I looked for the share of Ge replaced by Si at which the longitudinal speed of sound of BaAlGeH (P3m1) comes to 4.850 km/s, within 0.030 km/s, using PBEsol in VASP. Settings other than 0, 33.3, 66.7 and 100 % cannot be run.

The first run, at 0 %, gives 4.670 km/s.

With the first run at the limit of the range giving a value that was too low, every remaining setting lies on one side of it. Next in line was 33.3 %, which gave 4.842 km/s.

That is close enough to 4.850 km/s, so no further runs are needed.